Dependence of the ionisation energy of HfS2 (single layer) on share of S replaced by Se

A series of TPSS calculations with VASP 6.6.1 was used to identify the share of S replaced by Se at which the ionisation energy of HfS2 (single layer) comes to 6.502 eV, within 0.040 eV. Structural relaxation had been carried out beforehand using PBE. Calculations are available only at the following settings: 0, 25, 50, 75 and 100 %.

The first run, at 25 %, gives 6.128 eV.

This lies below the target. A second run at 0 %, needed to determine the direction of change, yields 6.489 eV. This agrees with the target of 6.502 eV within the tolerance, and the search ends after two runs.